For TiWO5 (I4mm), the aim is a volume per atom of 16.93 Å³ within 0.04 Å³. The pressure is varied, and each setting is calculated with PET-MAD-S 1.6+D3(BJ) in UPET. Only the settings 0, 1.5, 3 and 6 GPa were available for the runs.

A first calculation at 0 GPa gives a value of 17.12 Å³. With the value too high, the choice of the next setting follows from the fact that pressure lowers the volume per atom. Accordingly, 3 GPa is tried next, and it yields 16.72 Å³.

Based on a linear estimate through the last two runs, the target should lie at about 1.4 GPa. At 1.5 GPa, the nearest available setting, the result is 16.92 Å³. The result is close enough to the target of 16.93 Å³, and the search stops after three runs.

All runs discussed so far are summarized in the following table, listed in the sequence in which they were carried out.

\begin{tabular}{lr}
\hline
pressure (GPa) & volume per atom (Å³) \\
\hline
0 & 17.12 \\
3 & 16.72 \\
1.5 & 16.92 \\
\hline
\end{tabular}